This section finds the strain along [001] under uniaxial stress that gives ScN (rock salt) a volume per atom of 11.299 Å³, within 0.005 Å³. All runs used PET-MAD-S 1.6 as implemented in UPET 0.3.1. Only 0, +0.5, +1 and +1.5 % are available as settings for the runs.

The run at 0 % gives 11.231 Å³. The current result is too low. Because stretching a crystal usually gives it more volume, the search moved to +1 %, which gave 11.301 Å³. The search stops here, since the result matches 11.299 Å³ within the tolerance. An interpolation between the runs places exactly 11.299 Å³ at about +0.971 %.